### Crystals of the NiAs type with a target density: a computational search

A crystal with a density of 15.1 g/cm³ within 0.3 g/cm³ is sought among 11 crystals of the NiAs type. The calculations, performed one candidate at a time, employ r2SCAN in VASP. The mean atomic mass of each candidate, already known, is listed below.

| candidate | mean atomic mass (u) |
|---|---|
| SiSn | 73.40 |
| GaAs | 72.32 |
| PdS | 69.24 |
| PtPb | 201.14 |
| PdTe | 117.01 |
| PdSe | 92.70 |
| TaC | 96.48 |
| PtGe | 133.86 |
| IrAs | 133.57 |
| BP | 20.89 |
| ZnTe | 96.49 |

Earlier results for crystals of the NiAs type show that those with a higher mean atomic mass mostly also have a higher density. This tendency guides the choice of candidates. The initial candidate, TaC, returns a density of 13.6 g/cm³. This result is too low, so a crystal with a higher mean atomic mass is chosen next: PdTe, with a mean atomic mass of 117.01 u. It gives 8.9 g/cm³. For PdTe, the value departed from the target against expectation, so the mean atomic mass alone does not determine the outcome. The search proceeds nonetheless. With the result too low, PtPb is selected for its higher mean atomic mass (201.14 u). Its calculated value is 14.9 g/cm³. Its result meets the target of 15.1 g/cm³, so this is the crystal that was looked for.